Exercise: matching a density of states near the Fermi level within a set of crystals of space group Pmn2_1

Problem: which of 12 crystals of space group Pmn2_1 has a density of states near the Fermi level of 0.57 states/eV per atom, within 0.02 states/eV per atom? The density of states near the Fermi level is calculated for one candidate at a time with LDA in Quantum ESPRESSO 7.5. These values were computed on structures relaxed beforehand with PBEsol. The table gives the known mean atomic mass of the candidates.

| candidate | mean atomic mass (u) |
|---|---|
| Pt2SiSn | 134 |
| MnCoB2 | 34 |
| PdPtGe2 | 112 |
| CrCS | 32 |
| TiNiGe2 | 63 |
| PtIrSiGe | 122 |
| NiPdSi2 | 55 |
| LaTiSi2 | 61 |
| PdIrSiGe | 100 |
| TiNiSi2 | 41 |
| NiIrSiGe | 88 |
| VNiAs2 | 65 |

For crystals of space group Pmn2_1, a higher mean atomic mass mostly goes with a lower density of states near the Fermi level, as earlier results show. We use this to choose.

For Pt2SiSn, the first candidate, the result is 0.28 states/eV per atom. As the value falls short of the target, the next candidate should have a lower mean atomic mass. This is NiIrSiGe, at 88 u, which gives 0.19 states/eV per atom. Contrary to expectation, NiIrSiGe takes us further from the target, a sign that mean atomic mass is not all that counts. We continue searching. To bring the value up, the next candidate has a lower mean atomic mass: CrCS (32 u). It returns 0.64 states/eV per atom. A straight line through the last two results puts the target at a mean atomic mass of about 41 u. Of the remaining candidates, TiNiSi2 (41 u) comes nearest and gives 0.37 states/eV per atom. By a straight line through the two latest results, the target lies near a mean atomic mass of 34 u. Trying MnCoB2 (34 u) gives 0.57 states/eV per atom. That result matches the target of 0.57 states/eV per atom, and the search stops after five runs.